The search asks which of 11 crystals of four elements has a minimum direct gap of 2.81 eV, within 0.10 eV. The minimum direct gap is calculated with r2SCAN+rVV10 in VASP 6.6.1, one candidate at a time. The calculations start from crystal structures that had previously been relaxed with PBE+D3(BJ). Each candidate's mean atomic mass was already known, and these values are collected below.

| candidate | mean atomic mass (u) |
|---|---|
| Li2CuBr2Cl (P3m1) | 45.45 |
| Zn2CdSnO4 (Imm2) | 53.23 |
| Ca2CdSnF8 (P4mm) | 38.60 |
| InH4NF4 (I4/mcm) | 20.89 |
| TaGaSe2S2 (Pm) | 78.79 |
| Sb2As2Te3Se3 (Cm) | 101.31 |
| Ga3In5Te3Se5 (Cm) | 97.56 |
| GaIn3Se2S2 (P3m1) | 79.53 |
| Ta2PdBr3N3 (Cm) | 83.34 |
| WMoSe3S (Cm) | 91.46 |
| WMo3Se5S3 (Pm) | 80.23 |

In earlier results for crystals of four elements, a smaller minimum direct gap mostly appears together with a higher mean atomic mass, and the search used this relation to decide which candidates to calculate. The search begins with Ga3In5Te3Se5, and the calculation gives 0.50 eV. Since the value lies below the target, the search moves to a lower mean atomic mass and takes Zn2CdSnO4 (53.23 u), which yields 1.39 eV. Being below the target, this calls for a lower mean atomic mass. The next candidate is therefore Ca2CdSnF8, whose mean atomic mass of 38.60 u leads to 3.52 eV. A straight line through the last two results puts the target at a mean atomic mass of about 43.48 u. Of the candidates left, Li2CuBr2Cl comes closest, with 45.45 u, and gives 2.76 eV. That result matches the target of 2.81 eV, so this crystal is the one that was sought.